Target: a net spin moment per atom of 1.81 μB for FeCoNi (Imm2), within 0.01 μB. To get there, the thickness of a film with (010) faces is changed and each run is calculated in SIESTA 5.4.2 with PBE. The crystal structures were relaxed beforehand with PBEsol. Runs can be done only at 3.5, 5.3, 7 and 8.8 Å.

Run 1, at 5.3 Å, yields 1.77 μB. With the value below target, the next run goes to 8.8 Å to see the trend. It gives 1.72 μB. The last step went the wrong way. On the other side, at 3.5 Å, the value is 1.81 μB. Target reached, and the search ends after three runs.